Using VASP with PBEsol, I determine at which pressure the mean nearest-neighbour distance of YSc2GaN4 (Cm) is 2.1381 Å, to within 0.0010 Å. The set of settings I can compute is fixed to 0, 4, 8, 12 and 16 GPa, and no other setting can be checked.

Run 1 is at 0 GPa. It gives 2.1595 Å. The result so far is too high. Since pressure usually brings the atoms closer together, I move to 8 GPa, which gives 2.1484 Å. A straight line through the last two runs reaches the target at about 15.4 GPa. The nearest available setting is 16 GPa, which gives 2.1376 Å. The result lies within the tolerance. I end the search after three runs.